Among 9 crystals that contain nitrogen, one with a band gap of 1.79 eV within 0.08 eV is sought. PBEsol calculations in Quantum ESPRESSO treat one candidate at a time. Structures used here come from an earlier relaxation with PBE.

Known values of mean atomic mass for all candidates:

```
candidate,mean atomic mass (u)
Al2GaBN4 (Pm),24
HfTi2NbN4 (P2/m),53
Nb3CN2 (P-6m2),53
Zr2Hf3N5 (C2/m),79
BaCaNCl (R3m),57
TiInN2 (C2/m),48
ScGaN2 (P-4m2),36
LiNO2 (Imm2),13
Y3Sc3GaN7 (R3m),41
```

In earlier results for crystals that contain nitrogen, those whose mean atomic mass is higher mostly have a smaller band gap. The selection follows this rule, restricted to crystals that contain nitrogen.

First candidate: Zr2Hf3N5, giving 0.00 eV. Below target, so a lower mean atomic mass is needed. TiInN2, at 48 u, gives 0.00 eV. This is too low, so a crystal with a lower mean atomic mass is next: Al2GaBN4, with 24 u. It gives 3.15 eV. A linear estimate through the last two points gives a mean atomic mass of about 34 u, so ScGaN2, at 36 u, is next. It yields 1.77 eV. The value lies within the tolerance, so this crystal is the answer to the search.